Using the unnamed code with r2SCAN, we calculate the effective hole mass of 12 crystals that contain lanthanum one at a time, until one reaches 0.459 mₑ within 0.050 mₑ.

The table below lists the minimum direct gap for each candidate, as known from earlier calculations.

```json
[
  {"candidate": "La2ScAlO6", "structure": "P4/mmm", "minimum direct gap (eV)": 3.4},
  {"candidate": "LaSc2S4I", "structure": "P4/mmm", "minimum direct gap (eV)": 1.0},
  {"candidate": "LaScAl2O6", "structure": "P-3m1", "minimum direct gap (eV)": 4.2},
  {"candidate": "La2YSc3O9", "structure": "P4/mmm", "minimum direct gap (eV)": 3.1},
  {"candidate": "LaBi2ClO4", "structure": "P4/mmm", "minimum direct gap (eV)": 2.1},
  {"candidate": "La2MgSiO6", "structure": "R-3", "minimum direct gap (eV)": 4.6},
  {"candidate": "LaLuAl2O6", "structure": "P-3m1", "minimum direct gap (eV)": 4.4},
  {"candidate": "LaScAl2O6", "structure": "I-42m", "minimum direct gap (eV)": 3.5},
  {"candidate": "LaNbS4", "structure": "I4_1/a", "minimum direct gap (eV)": 1.6},
  {"candidate": "LaY4N5", "structure": "R-3m", "minimum direct gap (eV)": 0.8},
  {"candidate": "La3Lu3Ga2O10", "structure": "Fmm2", "minimum direct gap (eV)": 1.1},
  {"candidate": "LaHfNO2", "structure": "Imma", "minimum direct gap (eV)": 2.7}
]
```

Guiding the search is a trend seen earlier in crystals that contain lanthanum, whose members with a larger minimum direct gap mostly show a larger effective hole mass.

For La3Lu3Ga2O10, the first candidate, the result is 0.979 mₑ. The value lies above the target. Next is LaY4N5, whose minimum direct gap of 0.8 eV is smaller, and it gives 0.431 mₑ. Here the search ends, since this is the crystal that was looked for.